### Searching crystals that contain gallium for a set formation energy

The task was to find, among 12 crystals that contain gallium, one whose formation energy was -0.23 eV/atom within 0.02 eV/atom. Candidates were calculated one at a time with PET-OMat-S in UPET.

Earlier calculations had given the mean nearest-neighbour distance for every candidate, as listed below.

\begin{tabular}{lr}
\hline
candidate & mean nearest-neighbour distance (Å) \\
\hline
GaAs (NiAs type) & 2.704 \\
Al3Ga3Sb4As2 (Pm) & 2.587 \\
Ga2NiTe4 (P-42m) & 2.556 \\
Nd2GaAu2Bi (P-6m2) & 2.916 \\
Ga3SbAsP (P3m1) & 2.470 \\
Ga3InAsP3 (P3m1) & 2.426 \\
Al2GaAsN2 (Imm2) & 2.026 \\
GaAlAs2 (R3m) & 2.485 \\
Ga2In2SbAs3 (P3m1) & 2.609 \\
GaIr2Ge (P2\_1/c) & 2.519 \\
GaBN2 (P3m1) & 1.663 \\
Sc2GaInN4 (Pmm2) & 2.218 \\
\hline
\end{tabular}

Among crystals that contain gallium, earlier results had shown that the formation energy was mostly higher where the mean nearest-neighbour distance was larger. We used this to pick candidates.

The search began with GaAs, at 0.00 eV/atom. This was too high, so the next candidate had a smaller mean nearest-neighbour distance: Ga3SbAsP, at 2.470 Å. It gave -0.24 eV/atom. That matched the target of -0.23 eV/atom, so the search stopped after two runs.